We are looking for a crystal among 11 films with (10-10) faces whose surface energy is 2.39 J/m², give or take 0.10 J/m². Each candidate is calculated separately with PET-OMat-S in UPET. Here are the mean nearest-neighbour distances of the candidates, all from earlier calculations.

| candidate | crystal structure | film | mean nearest-neighbour distance (Å) |
|---|---|---|---|
| MnTe(10-10) | NiAs type | 11.0 Å | 2.8050 |
| GaN(10-10) | wurtzite | 5.6 Å | 1.8578 |
| Ta2VC3(10-10) | P-3m1 | 5.4 Å | 2.0145 |
| AlN(10-10) | wurtzite | 10.7 Å | 1.8488 |
| Zr2NbN3(10-10) | P-3m1 | 11.1 Å | 2.1643 |
| YMg2(10-10) | P6_3/mmc | 15.6 Å | 3.1221 |
| SiC(10-10) | NiAs type | 5.0 Å | 1.9637 |
| PdTe(10-10) | NiAs type | 10.8 Å | 2.7712 |
| Hf2TiC3(10-10) | P-3m1 | 8.3 Å | 2.1340 |
| Zn2SeS(10-10) | P6_3mc | 6.7 Å | 2.3120 |
| NiTe(10-10) | NiAs type | 6.9 Å | 2.5686 |

For films with (10-10) faces, earlier results suggest that the mean nearest-neighbour distance and the surface energy move in opposite directions: a larger mean nearest-neighbour distance mostly means a lower surface energy. The choice of candidate follows this rule.

The search begins with PdTe(10-10). Its surface energy is 0.38 J/m².

To bring the result up, we choose SiC(10-10), whose mean nearest-neighbour distance of 1.9637 Å is smaller. Its result is 2.37 J/m².

This crystal meets the target of 2.39 J/m² within the tolerance, so we stop after two runs.